Searching crystals of space group P3m1 for a target minimum direct gap

The aim is to find, among 11 crystals of space group P3m1, a crystal whose minimum direct gap comes to 0.900 eV within 0.060 eV. The minimum direct gap of one candidate at a time is calculated with HSE03 in the unnamed plane-wave code. The crystal structures used here had already been relaxed with PBEsol before these calculations were run.

The following table lists the candidates together with their mean atomic masses, which were available beforehand.

| candidate | mean atomic mass (u) |
|---|---|
| Al2GaSb3 | 81.49 |
| AlGaIn4As6 | 83.79 |
| AlIn5AsP5 | 69.24 |
| Pb4TeSe2S | 143.30 |
| AlGa2As3 | 65.20 |
| MgZnCdO3 | 41.68 |
| AlGa5SbAs5 | 72.66 |
| MgCd7O8 | 58.70 |
| AlIn2As3 | 80.23 |
| Cu2ICl | 72.36 |
| Al4GaB7N12 | 17.56 |

Earlier results for crystals of space group P3m1 show that those with a higher mean atomic mass mostly have a smaller minimum direct gap, and this guided the choice of candidates. For AlIn5AsP5, the first crystal tried, the result is 1.153 eV. The result is too high. A crystal with a higher mean atomic mass is chosen next, namely AlIn2As3, with 80.23 u, and the calculation gives 0.887 eV. This crystal is the one that was looked for, and the search stopped here.